**Locating the biaxial strain in the (100) plane at which MnGaGe (P4/nmm) attains a target in-plane stress**

At which biaxial strain in the (100) plane does MnGaGe (P4/nmm) attain an in-plane stress of −1.14 GPa (tolerance 0.20 GPa)? This is addressed with PET-OMat-S calculations performed in UPET. Calculations are available only at the following settings: -1, -0.5, +0.5 and +1 %.

An initial run at +1 % gives 1.43 GPa. The result so far is too high. Given that more stretching needs more tensile stress, +0.5 % is chosen next and yields 0.72 GPa. Taking the last two results as linear gives about −0.81 % for the target. The nearest available setting is −1 %, with −1.62 GPa. A linear fit to the two most recent results places the target near −0.69 %. At −0.5 %, the nearest setting available, the result is −0.76 GPa. The target of −1.14 GPa falls between the results of the adjacent settings −1 % and −0.5 %, and neither result lies within the tolerance, so no setting qualifies. The best available is −0.5 %, giving −0.76 GPa. Interpolating linearly gives an estimate of about −0.72 %.

The runs, in chronological order, are summarized in the following table.

| strain (%) | in-plane stress (GPa) |
|---|---|
| 1 | 1.43 |
| 0.5 | 0.72 |
| −1 | −1.62 |
| −0.5 | −0.76 |